Target: a band gap of 0.86 eV for GaCuSeS (Cc), within 0.02 eV. The setting varied is pressure, and each run uses RPBE in GPAW 26.7.0. Structures come from an earlier relaxation with PBEsol. Runs can be performed only at 0, 2, 4 and 8 GPa.

At 2 GPa, the first result is 0.76 eV. Too low, but a single run cannot show which way to go. A second run at 4 GPa gives 0.87 eV. The result is close enough to the target, and no further runs are needed.